**Searching films with (11-20) faces for a chosen surface energy**

This search goes through 15 films with (11-20) faces to find one with a surface energy of 0.86 J/m², within 0.02 J/m². The surface energy is calculated with Stillinger-Weber in LAMMPS, one candidate at a time.

Here is the mean nearest-neighbour distance of every candidate, taken from earlier calculations:

| candidate | crystal structure | film | mean nearest-neighbour distance (Å) |
|---|---|---|---|
| ZnCdSeS(11-20) | R3m | 8.2 Å | 2.437 |
| CdZnS2(11-20) | P3m1 | 7.9 Å | 2.385 |
| GaN(11-20) | wurtzite | 4.8 Å | 1.954 |
| Zn3SeS2(11-20) | R3m | 7.7 Å | 2.363 |
| Zn5Se2S3(11-20) | R3m | 7.7 Å | 2.369 |
| Zn3CdSe2S2(11-20) | P3m1 | 10.0 Å | 2.409 |
| ZnTe(11-20) | wurtzite | 6.4 Å | 2.642 |
| ZnHg4S5(11-20) | R3m | 8.3 Å | 2.475 |
| ZnCdSe2(11-20) | P3m1 | 10.5 Å | 2.493 |
| Zn2Cd3Te3S2(11-20) | R3m | 8.5 Å | 2.560 |
| Zn2SeS(11-20) | P3m1 | 7.9 Å | 2.379 |
| Cd2TeS(11-20) | R3m | 8.7 Å | 2.598 |
| CdHgSeS(11-20) | R3m | 8.5 Å | 2.550 |
| Cd2HgSeS2(11-20) | P3m1 | 8.5 Å | 2.543 |
| Zn4CdS5(11-20) | R3m | 7.7 Å | 2.353 |

Since earlier results for films with (11-20) faces show that a larger mean nearest-neighbour distance mostly comes with a lower surface energy, the mean nearest-neighbour distance gives us a hint about where to look.

1. Starting with Cd2HgSeS2(11-20), the calculation yields 0.78 J/m².
2. Because the result is too low, we choose ZnCdSe2(11-20), whose mean nearest-neighbour distance of 2.493 Å is smaller. Its result is 0.83 J/m².
3. A straight line through the last two results puts the target at a mean nearest-neighbour distance of about 2.463 Å. Among the crystals left, ZnHg4S5(11-20) comes nearest (2.475 Å), and it gives 0.73 J/m².
4. Here ZnHg4S5(11-20) breaks the rule of thumb, since its result lies further from the target. This shows that mean nearest-neighbour distance is not everything, so we keep searching. Because the result is too low, we choose ZnCdSeS(11-20), whose mean nearest-neighbour distance of 2.437 Å is smaller. Its result is 0.86 J/m².

This crystal matches the target, which ends the search after four runs.